### The biaxial strain in the (110) plane required for a chosen volume per atom in Fe6NiPt (P4/mmm)

We want the biaxial strain in the (110) plane at which Fe6NiPt (P4/mmm) has a volume per atom of 12.364 Å³, to within 0.005 Å³. The runs use MACE-MPA-0 in MACE. The available settings are -2.25, -1.5, -0.75 and 0 %. There are no runs at any other setting.

At 0 %, the result is 12.460 Å³. The value so far is too high. Since stretching a crystal usually gives it more volume, the next setting to try is -0.75 %, on the side that this points to. It gives 12.412 Å³. Draw a straight line through the last two points: it hits the target near -1.50 %. We take -1.5 %, the closest setting, and get 12.374 Å³. That moved toward the target without reaching it. The next run, further on at -2.25 %, gives 12.347 Å³. The results for -2.25 % and -1.5 %, two neighbouring settings, lie on either side of 12.364 Å³. Neither is within the tolerance. Closest is -1.5 %, at 12.374 Å³. Joining the two results with a straight line, the target is reached at about -1.78 %.